Question: at which biaxial strain in the (10-10) plane does the density of states near the Fermi level of NiPd (WC type) reach 1.89 states/eV per atom, within 0.01 states/eV per atom? The answer is obtained from AM05 calculations in VASP. Calculations are available only at -1.5, -0.75, 0, +0.75 and +1.5 %.

The search begins at 0 % with a result of 1.94 states/eV per atom.
The value exceeds the target. One run does not show which way to go, so the next is at -1.5 %, giving 1.88 states/eV per atom.
The deviation from the target 1.89 states/eV per atom is within the tolerance, so the search stops here.